## Which strain along [001] under uniaxial stress brings the uniaxial stress of CrO3 (Ama2) to a set value?

At which strain along [001] under uniaxial stress does the uniaxial stress of CrO3 (Ama2) reach 0.12 GPa, within 0.03 GPa? You answer this with PBE+D3(BJ) calculations in VASP 6.6.1. You can run the calculation only at -1.5, -0.75, +0.75 and +1.5 %.

A first calculation at +1.5 % gives 0.26 GPa. So far the result is too high. We know that more stretching needs more tensile stress. This tells us which side to search, and the next run uses +0.75 %, which gives 0.14 GPa. The value is within the tolerance, and the search ends after two runs.